Target: a mean nearest-neighbour distance of 2.492 Å, within 0.020 Å. Candidates: 9 crystals of three elements. Each is calculated in turn with PET-OMat-S, using UPET. Known beforehand is the mean atomic mass of every candidate:

<table>
<tr><th>candidate</th><th>mean atomic mass (u)</th></tr>
<tr><td>Li2PdI6 (I4/mmm)</td><td>98.0</td></tr>
<tr><td>Cu5AuCl6 (R3)</td><td>60.6</td></tr>
<tr><td>GdCo3B2 (P6/mmm)</td><td>59.3</td></tr>
<tr><td>NbMoAs4 (P2/m)</td><td>81.4</td></tr>
<tr><td>Al3Cu2Pt (Fmm2)</td><td>67.2</td></tr>
<tr><td>AlCoAg2 (R-3m)</td><td>75.4</td></tr>
<tr><td>CrHSe2 (Cmcm)</td><td>52.7</td></tr>
<tr><td>Mg5ZnS6 (P31m)</td><td>31.6</td></tr>
<tr><td>In3Sb2N (P3m1)</td><td>100.3</td></tr>
</table>

Guide: among crystals of three elements, earlier results link a higher mean atomic mass with a larger mean nearest-neighbour distance in most cases.

Starting with Cu5AuCl6, the calculation gives 2.322 Å. The value falls short of the target, so the choice moves to a higher mean atomic mass. AlCoAg2 (75.4 u) gives 2.767 Å. Drawing a straight line through the last two results gives a mean atomic mass of about 66.3 u. The closest remaining crystal is Al3Cu2Pt, at 67.2 u, with 2.463 Å. After three runs, the search ends without a match. The results so far and the rule that guided the search put the wanted mean atomic mass between 67.2 u and 75.4 u, but no untried candidate falls in that range. The closest result was that of Al3Cu2Pt, at 2.463 Å.